We wanted to find the thickness of a film with (11-20) faces at which Mg2AsI (R3m) had a band gap of 1.192 eV, give or take 0.030 eV. For that we ran PBEsol in VASP. Only the settings 4.4, 6.6, 8.8 and 11 Å are admissible for the calculations.

The first run, at 4.4 Å, gave 1.895 eV. That first run, at the outermost setting, gave a value that was too high. Nothing lay past it, so we went the other way to 6.6 Å, and the result was 1.354 eV.

That step went the right way but not far enough, so we went further, to 8.8 Å. It gave 1.330 eV. Since the last step had not gone far enough, we went on past it to 11 Å. That gave 1.195 eV. This result was close enough to the target of 1.192 eV, and the search ended after four runs.